Which of 16 crystals of four elements has a transverse speed of sound of 3.298 km/s, within a tolerance of 0.090 km/s? To answer this, the transverse speed of sound is computed for each candidate in turn with PET-OMat-S in UPET 0.3.1.

Earlier calculations provide the mean nearest-neighbour distance of each candidate, as listed in the following table.

| candidate | structure | mean nearest-neighbour distance (Å) |
|---|---|---|
| Al5RhWMo | P4/mmm | 2.7101 |
| La2AlCoO6 | P4/mmm | 2.0582 |
| AlFeBi2O6 | R-3 | 2.0455 |
| Ga5InSb3P3 | Cm | 2.4856 |
| Nd2AlFeO6 | Fm-3m | 2.0410 |
| Al8Fe4CoNi3 | Pm-3m | 2.4689 |
| NaLiCu2Se2 | P4mm | 2.6361 |
| Ta3NbAsP3 | Cm | 2.5461 |
| Ba2Mg4Pb3Sb | P-4m2 | 3.1119 |
| ScGeSbSe4 | Cmme | 2.7678 |
| Ge2SnTe2Se | P3m1 | 2.8514 |
| YAl2InN4 | P-42m | 2.0142 |
| Zr3Hf4IrSi8 | Pm | 2.5734 |
| Mg2GeSnN4 | Pc | 1.9845 |
| TiTaNb2N4 | P4/mmm | 2.1688 |
| Mn4Co2SiGe | P-4m2 | 2.4507 |

In crystals of four elements, a larger mean nearest-neighbour distance has usually been associated with a lower transverse speed of sound. This observation, limited to crystals of four elements, guides the order in which candidates are examined. The first candidate is Ga5InSb3P3, and its transverse speed of sound comes out at 2.581 km/s. Because this value is below the target, the next calculation concerns TiTaNb2N4, whose mean nearest-neighbour distance is smaller, at 2.1688 Å. It returns 3.264 km/s. The value lies within the tolerance of the target, and the crystal sought has been identified after two runs.